A target Debye temperature among crystals of two elements

Question: which of 12 crystals of two elements has a Debye temperature of 557.9 K, within 10.0 K? The Debye temperature is calculated with PBE in VASP 6.6.1, one candidate at a time. From earlier calculations, the candidates have the following mean nearest-neighbour distances:

| candidate | structure | mean nearest-neighbour distance (Å) |
|---|---|---|
| SiO2 | P6_222 | 1.6230 |
| HfS | WC type | 2.6088 |
| Ba2S3 | I4_1md | 2.7283 |
| WPb2 | P6_222 | 2.9947 |
| NiSi | P2_13 | 2.3652 |
| NbAl | Cmmm | 2.8213 |
| Na3As | P6_3/mmc | 2.9632 |
| TbO | rock salt | 2.4375 |
| WO3 | P6/mmm | 1.9187 |
| AgSn3 | P-6m2 | 3.1047 |
| LiAl3 | I4/mmm | 2.8507 |
| TaTe4 | P4/mcc | 2.8995 |

Guide: among crystals of two elements, earlier results link a larger mean nearest-neighbour distance with a lower Debye temperature in most cases.

NiSi is calculated first and gives 405.9 K. Since the value is too low, the next candidate has a smaller mean nearest-neighbour distance: WO3, with 1.9187 Å. Result: 562.9 K. This matches the target of 557.9 K, so this crystal is the one sought. The search ends after two runs.